This search covers 13 crystals of space group Fm-3m. The goal is a minimum direct gap of 5.944 eV, within 0.100 eV. Each candidate is calculated in turn with HSE06@PBE in GPAW. The structures used here come from an earlier relaxation with PBE. Below is the mean atomic mass of each candidate, known before the search.

| candidate | mean atomic mass (u) |
|---|---|
| KNaZn2F6 | 30.68 |
| Sr2HfSnO6 | 56.84 |
| KLaZr2O6 | 45.64 |
| K2NbBiO6 | 47.61 |
| K2SnBr6 | 75.15 |
| Rb2SnBr6 | 85.45 |
| RbKCd2F6 | 46.34 |
| Sr2TaInO6 | 56.70 |
| Cs2LiInF6 | 50.16 |
| Cs2SnBr6 | 95.99 |
| Ba3WO6 | 69.18 |
| Rb2TeCl6 | 56.80 |
| Cs2PtBr6 | 104.48 |

Earlier results for crystals of space group Fm-3m show a trend. Those with a higher mean atomic mass mostly have a smaller minimum direct gap. This trend guides the choice of candidates.

Candidate one is Rb2TeCl6. Its calculated minimum direct gap is 3.648 eV. The last result is too low. A lower mean atomic mass should help, so KNaZn2F6 (30.68 u) is calculated. It gives 5.875 eV. This crystal reaches 5.944 eV within the tolerance. The search stops here.